Using UPET with PET-MAD-S 1.6, I determine at which pressure the lattice parameter a of YNiSb (half-Heusler) is 6.306 Å, to within 0.003 Å. I can run the calculations only at the following settings: 0, 1, 2 and 3 GPa.

I begin with a run at 0 GPa and obtain 6.327 Å.

The result so far is too high. Since pressure usually shortens the lattice parameters, I move to 2 GPa, which gives 6.283 Å.

A straight line through the last two runs reaches the target at about 1.0 GPa. The nearest available setting is 1 GPa, which gives 6.305 Å.

That meets the target of 6.306 Å within the tolerance, and the search ends after three runs.